At which pressure does the shear modulus of YB2 (P6/mmm) come to 152 GPa, within 1 GPa? This was determined from PET-OMAD-S calculations in UPET. It should be kept in mind that calculations are possible at 0, 4, 8 and 12 GPa and at no other settings.

At 0 GPa, a value of 140 GPa is obtained. The first run was made at an extreme of the available settings, and its result was too low. Only settings on one side therefore remain, so 8 GPa was tried next. This gave 152 GPa. That lies within the tolerance, and no further runs were needed.